## Search for a target electron affinity among single layers

Calculations with r2SCAN+D3(BJ) in the unnamed code are used to identify, among 10 single layers, a crystal with an electron affinity of 3.8 eV, within 0.1 eV. Candidates are taken one at a time.

Earlier calculations give the following values of band gap for the candidates.

| candidate | band gap (eV) |
|---|---|
| MgAl2H8 | 5.44 |
| SiBiTe3 | 1.74 |
| BiBrO | 2.88 |
| As2Te3 | 0.67 |
| BiSe2 | 1.49 |
| FeSn2C6N6 | 4.20 |
| GaHO2 | 3.38 |
| Ga2SnI6 | 2.61 |
| InSbS | 2.17 |
| V2O5 | 2.52 |

The choice was guided by a trend found in earlier results for single layers: where the band gap is larger, the electron affinity is mostly smaller. For the first candidate, As2Te3, the electron affinity comes out as 4.1 eV. Since the result is too high, BiSe2 is chosen next for its larger band gap of 1.49 eV. Its calculated value is 4.1 eV. To lower the result, a candidate with a larger band gap is selected: SiBiTe3 (1.74 eV), giving 3.8 eV. This crystal is therefore the one sought.